A c-axis phonon-limited resistivity at 300 K of 21.43 μΩ cm, within 4.00 μΩ cm, is the target for a search among 15 crystals of three elements. Each candidate is calculated in turn with r2SCAN in the unnamed code.

Listed below is the Drude plasma energy of every candidate, as known from earlier calculations.

```
candidate          Drude plasma energy (eV)
TiAlW2 (P4/mmm)                         4.9
Ta2VN3 (P-62m)                          2.9
TaAlC2 (R-3m)                           4.6
CaCu2Ge2 (I4/mmm)                       6.0
TiTa2Mo3 (P4/mmm)                       7.4
AlNi2Cu (P4/mmm)                        4.1
Nb2SiC (P-6m2)                          3.1
TaW2C3 (P-6m2)                          4.1
ZrTaC2 (R-3m)                           6.2
InAu2Pd (I-4m2)                         7.5
In2Ni2Au (P3m1)                         5.7
TaW2Mo3 (P4/mmm)                        7.0
Al3NiCu2 (P-3m1)                        6.7
Mo2SiC (P-6m2)                          4.0
TiAlMo2 (P4/mmm)                        4.5
```

Among crystals of three elements, a higher Drude plasma energy has mostly gone with a lower c-axis phonon-limited resistivity at 300 K in earlier results. The choice of candidate is guided by this.

The search starts with TaW2Mo3, which gives 5.37 μΩ cm. A lower Drude plasma energy is sought because the last value is too low. The candidate ZrTaC2 (6.2 eV) is taken and gives 16.22 μΩ cm. By linear estimate, the target corresponds to a Drude plasma energy of about 5.8 eV. The next candidate is therefore In2Ni2Au, whose Drude plasma energy is 5.7 eV. It gives 20.72 μΩ cm. The crystal sought is thereby found, and no further candidates are examined.